### Finding the biaxial strain in the (010) plane that gives NbV (Cmmm) a target strain normal to the plane

The goal is a strain normal to the plane of -2.11 %, within 0.30 %, for NbV (Cmmm), and the setting we vary is the biaxial strain in the (010) plane. All runs use PBE in GPAW. Because runs can only be done at -2.4, -1.2, +1.2 and +2.4 %, the question has to be settled at one of these settings.

A first run at +2.4 % comes out at -3.13 %. Our current value is too low. Physics points the way here: a crystal that is stretched in a plane usually gets thinner across it. Following that, we moved to +1.2 % and obtained -1.49 %. The search ends without a setting that meets the tolerance. The target of -2.11 % lies between the results for the neighbouring settings +1.2 % and +2.4 %, but neither comes close enough. The nearer of the two is +1.2 %, with -1.49 %, and a straight line between the two results reaches the target at about +1.7 %.